**Tuning the transverse strain of HfSeS (P2_1/m) by strain along [001] under uniaxial stress**

We determine the strain along [001] under uniaxial stress for which the transverse strain of HfSeS (P2_1/m) equals 0.152 % within 0.030 %, and we do so by running LDA calculations in GPAW 26.7.0. Our runs are limited to the settings -1.6, -0.8, +0.8 and +1.6 %.

We start at −1.6 % and obtain 0.296 %. The current value is too high, and a crystal that is stretched in one direction usually shrinks across it. The next setting is therefore −0.8 %. It returns 0.147 %. At −0.8 % we obtain 0.147 %, which matches the target of 0.152 % within the tolerance, after two runs in total. An interpolation between the runs gives about −0.827 % as the setting for exactly 0.152 %.